# The pressure at which Pb4TeSe2S (Pmm2) reaches a target density

We determine the pressure at which Pb4TeSe2S (Pmm2) has a density of 8.838 g/cm³. The tolerance is 0.030 g/cm³. Calculations use PBEsol as implemented in Quantum ESPRESSO. Calculations are available only at 0, 1.5, 3 and 4.5 GPa.

We begin with 0 GPa, which gives 8.174 g/cm³.

The result to date is too low. The next step follows from the fact that pressure raises the density. Setting 1.5 GPa gives 8.425 g/cm³.

Fitting a straight line to the last two points gives roughly 4.0 GPa. The nearest setting we can use is 4.5 GPa. It returns 8.842 g/cm³.

The search is complete after three runs, as this result lies within the tolerance.